**Pressure as a means to set the density of AlB5P3N3 (Amm2)**

The aim here is to find the pressure that gives AlB5P3N3 (Amm2) a density of 2.59 g/cm³, within 0.02 g/cm³. All runs use r2SCAN+rVV10, in VASP 6.6.1. Runs are available only at 0, 1.5, 3 and 6 GPa.

At 0 GPa, the first run gives 2.40 g/cm³. So far the value is too low. It is known that pressure raises the density. The search therefore moves to 1.5 GPa, which gives 2.50 g/cm³.

By a linear estimate from the last two runs, the target lies at about 2.8 GPa. The next run is at 3 GPa, the closest setting. It gives 2.58 g/cm³. The result is close enough to the target. The search took three runs.